# A search among crystals of space group I-4 for a chosen effective hole mass

In this section I look among 10 crystals of space group I-4 for one whose effective hole mass is 0.60 mₑ, to within 0.09 mₑ. Each candidate was calculated in turn with r2SCAN, using VASP. The geometries come from an earlier relaxation with PBEsol. The following table summarises the minimum direct gap of each candidate, taken from calculations carried out earlier.

\begin{tabular}{lr}
\hline
candidate & minimum direct gap (eV) \\
\hline
Si4SnC5 & 2.495 \\
ZrHf2TiSe8 & 0.480 \\
YTi2NbO8 & 2.863 \\
Mg2SiSnN4 & 2.956 \\
CaZrHfPbO6 & 3.873 \\
BaSrWMoO8 & 4.491 \\
HfSiSn2O8 & 3.063 \\
ZrHfTi2O8 & 3.761 \\
GaCu2BTe4 & 1.318 \\
YV2BiO8 & 2.723 \\
\hline
\end{tabular}

For crystals of space group I-4, previous results indicate that the effective hole mass is mostly larger when the minimum direct gap is larger. This tells me which candidate to take next.

A first calculation, for YV2BiO8, gives 1.51 mₑ.

Since the value exceeds the target, the next candidate should have a smaller minimum direct gap. I chose GaCu2BTe4 (1.318 eV) and obtained 0.26 mₑ.

This is too low, so I turned to a crystal with a larger minimum direct gap: Si4SnC5, whose minimum direct gap is 2.495 eV. It gives 0.47 mₑ.

The search therefore ends without a match. Taken together with the rule I followed in choosing candidates, the results so far place the wanted crystal at a minimum direct gap between 2.495 eV and 2.723 eV, yet none of the candidates I have not tried falls in that interval. The nearest result came from Si4SnC5, at 0.47 mₑ.